We calculate the density of states near the Fermi level of 11 films with (001) faces one after another, with r2SCAN in GPAW 26.7.0, until one lands within 0.070 states/eV per atom of 0.450 states/eV per atom. Earlier calculations give the mean nearest-neighbour distance of each candidate:

\begin{tabular}{lrrr}
\hline
candidate & crystal structure & film & mean nearest-neighbour distance (Å) \\
\hline
TiC(001) & rock salt & 6.4 Å & 2.1281 \\
RuAs(001) & Pnma & 12.7 Å & 2.4478 \\
Ti(001) & fcc & 6.2 Å & 2.7994 \\
Pt(001) & fcc & 3.9 Å & 2.7272 \\
TaC(001) & rock salt & 8.9 Å & 2.1290 \\
GeC(001) & rock salt & 15.2 Å & 2.1537 \\
Pd(001) & fcc & 5.9 Å & 2.7505 \\
Cu(001) & fcc & 7.3 Å & 2.5062 \\
CuAg(001) & P4/nmm & 21.5 Å & 2.5968 \\
ZrN(001) & rock salt & 11.4 Å & 2.2497 \\
TiCu2(001) & Cmcm & 6.5 Å & 2.5599 \\
\hline
\end{tabular}

Earlier results on films with (001) faces guide the selection. Where the mean nearest-neighbour distance is larger, the density of states near the Fermi level is mostly higher as well. The first candidate is TiCu2(001), with a density of states near the Fermi level of 0.798 states/eV per atom. That is too high, so the next candidate has a smaller mean nearest-neighbour distance: RuAs(001), at 2.4478 Å. It gives 0.683 states/eV per atom. A linear estimate points to a mean nearest-neighbour distance of roughly 2.2207 Å. The closest remaining candidate is ZrN(001), with 2.2497 Å. It yields 0.339 states/eV per atom. The search ends without a match. The results so far and the search rule place the wanted crystal at a mean nearest-neighbour distance between 2.2497 Å and 2.4478 Å, but no untried candidate falls in that range. The closest result is that of ZrN(001), at 0.339 states/eV per atom.